We have 13 crystals of four elements. We want one with a density of 5.668 g/cm³, give or take 0.200 g/cm³. Each candidate is calculated separately with rVV10 in the unnamed code.

The mean atomic mass does not need to be calculated. The table below gives it for every candidate.

```
candidate,structure,mean atomic mass (u)
PbH9C3Cl,P2_1/m,20.55
Ge2BiSbTe5,P3m1,123.78
TeH4CN2,P2_1/c,21.46
HfTi2GeS8,Pmm2,50.28
H4SeCN2,Pmc2_1,15.38
VCoP2S6,C2,36.42
Ge2Sn2Te3S3,P2_1,86.17
PbAs2Te2Se2,R-3m,110.03
ReW3Te4Se4,P3m1,130.33
Ti3WSe5S3,P3m1,68.21
YPbSbI2,P-6m2,134.33
AgCNO,Pm,37.47
BiSb3Se4S2,Pm,95.43
```

Here is a useful pattern from earlier results. Among crystals of four elements, the density is mostly higher when the mean atomic mass is higher. This guides the search.

The first candidate is Ge2Sn2Te3S3. Its density comes out as 4.731 g/cm³.

The value lies below the target. The next candidate should have a higher mean atomic mass. PbAs2Te2Se2 has 110.03 u, and it gives 6.402 g/cm³.

A straight line through the last two results puts the target at a mean atomic mass of about 99.55 u. Of the remaining candidates, BiSb3Se4S2 comes nearest (95.43 u), and it gives 5.737 g/cm³.

The result for BiSb3Se4S2 is 5.737 g/cm³. That lies within the tolerance. The search ends here.